Exercise: screening crystals of space group Cm that contain phosphorus for a target density

We are given 11 crystals of space group Cm that contain phosphorus. We look for one whose density equals 3.599 g/cm³ to within 0.100 g/cm³. Each candidate is calculated separately with PBEsol in VASP 6.6.1.

We already have the mean atomic mass for each crystal. It is shown in the table.

```
candidate,mean atomic mass (u)
Al4In2P5N,42.20
Nb4AsP3,67.43
NbAsP,66.27
Al4GaB3P8,28.62
In6Sb2As3P,99.02
CuAgSi4P6,39.13
Ga4AsP3,55.84
AlGa2In2As4P,72.67
AlGa3AsP3,50.50
Ga3In3As4P2,76.27
Ga3In3SbAs2P3,76.51
```

Among crystals of space group Cm that contain phosphorus, a higher mean atomic mass mostly goes with a higher density. This is known from earlier results. It helps us choose the next candidate.

The search begins with In6Sb2As3P, which gives 6.742 g/cm³. Too high. Next comes Ga4AsP3, with a lower mean atomic mass of 55.84 u. It yields 4.482 g/cm³. The linear estimate gives a mean atomic mass of 38.97 u. The best match left is CuAgSi4P6, at 39.13 u. The calculation gives 3.531 g/cm³. That is close enough to 3.599 g/cm³. This crystal is our answer.